### Searching among films with (11-20) faces for a crystal with a chosen ionisation energy

This search looks among 11 films with (11-20) faces for an ionisation energy of 5.44 eV within 0.10 eV. Each candidate is calculated in turn with HSE06 in VASP. As input, the calculations used structures previously relaxed with LDA. Earlier calculations already provide band gap for all candidates, summarised in this table.

```json
[
  {"candidate": "HgZnTe2(11-20)", "crystal structure": "R3m", "film": "8.8 Å", "band gap (eV)": 1.896},
  {"candidate": "InGaZnO4(11-20)", "crystal structure": "R3m", "film": "6.6 Å", "band gap (eV)": 3.290},
  {"candidate": "CdHgTeS(11-20)", "crystal structure": "P3m1", "film": "8.7 Å", "band gap (eV)": 1.918},
  {"candidate": "AlGaPN(11-20)", "crystal structure": "P3m1", "film": "8.6 Å", "band gap (eV)": 2.076},
  {"candidate": "Mg4Se3S(11-20)", "crystal structure": "R3m", "film": "8.2 Å", "band gap (eV)": 3.962},
  {"candidate": "Y3C2Br(11-20)", "crystal structure": "P-3m1", "film": "7.2 Å", "band gap (eV)": 0.996},
  {"candidate": "Al2BiAs(11-20)", "crystal structure": "R3m", "film": "8.4 Å", "band gap (eV)": 1.208},
  {"candidate": "YScAlN3(11-20)", "crystal structure": "P3m1", "film": "9.5 Å", "band gap (eV)": 1.984},
  {"candidate": "Cd2TeS(11-20)", "crystal structure": "P3m1", "film": "8.6 Å", "band gap (eV)": 2.474},
  {"candidate": "Sc2InN3(11-20)", "crystal structure": "P3m1", "film": "3.4 Å", "band gap (eV)": 2.349},
  {"candidate": "In3AsP2(11-20)", "crystal structure": "P3m1", "film": "6.3 Å", "band gap (eV)": 1.055}
]
```

Guiding the choice is a rule from earlier results for films with (11-20) faces: a larger band gap mostly comes with a higher ionisation energy.

A first calculation on Al2BiAs(11-20) yields 5.00 eV. Too low. Next is HgZnTe2(11-20), whose band gap of 1.896 eV is larger, with a result of 5.48 eV. With this result the crystal that was looked for has been found.